### Search over shear strain between [001] and [110] for a chosen mean nearest-neighbour distance of RuSi (CsCl type)

Target for RuSi (CsCl type): a mean nearest-neighbour distance of 2.507 Å, within 0.002 Å. I vary the shear strain between [001] and [110] and calculate each setting with PBEsol in VASP 6.6.1. Runs are possible at 0, +1.2, +2.4 and +3.6 % only, so I have to work with those points.

I start at 0 %, which gives 2.520 Å.

My first run was at one end of the range of settings, and its value came out too high. That leaves only settings on one side, so I ran +1.2 % next. It gives 2.506 Å.

Close enough to 2.507 Å. I stop the search after two runs.